This search looked for the biaxial strain in the (001) plane that gave Pd3PtSiGe3 (Pm) a strain normal to the plane of −2.1 %, within 0.2 %. The strain normal to the plane was calculated with PET-MAD-S 1.6, using UPET. Because runs were possible at -2, -1, +1 and +2 % only, the search was restricted to this set of settings.

I started at +1 %, which gave −1.0 %.

At this point the value was too high. From physics, a crystal that is stretched in a plane usually gets thinner across it. Following this, +2 % was run next and gave −2.0 %. This was within the tolerance of the target, so the search ended.